The question is which of 8 crystals that contain palladium has a maximum zone-centre phonon frequency without LO shift of 235.6 cm⁻¹, within 7.0 cm⁻¹. The maximum zone-centre phonon frequency without LO shift is calculated with MACE-MPA-0 in MACE 0.3.16, one candidate at a time.

Earlier calculations give the volume per atom of each candidate, as listed in the table below.

```
candidate   structure  volume per atom (Å³)
PdPtGe2        Pmc2_1                  16.6
NiPdRu2Si4         Pm                  13.7
LaZnPd2      P6_3/mmc                  20.9
Ni3PdSi3Ge         Pm                  13.2
Fe2PdPt          C2/m                  14.2
FePdIr6        P4/mmm                  14.3
PdRuSiGe         P4mm                  14.5
MgPdF4           Cmmm                  13.0
```

Since earlier results for crystals that contain palladium mostly pair a larger volume per atom with a lower maximum zone-centre phonon frequency without LO shift, the search is steered accordingly. The search starts with NiPdRu2Si4, which gives 375.6 cm⁻¹. Since the result lies above the target, the next candidate should have a larger volume per atom. The choice is PdPtGe2 (16.6 Å³), giving 213.3 cm⁻¹. This result is too low, so a crystal with a smaller volume per atom is taken next: PdRuSiGe, with a volume per atom of 14.5 Å³. It gives 313.7 cm⁻¹. The search ends here. Its guiding rule and the values found so far require a volume per atom between 14.5 Å³ and 16.6 Å³, a range that none of the untried candidates occupies. The closest value, 213.3 cm⁻¹, was found for PdPtGe2.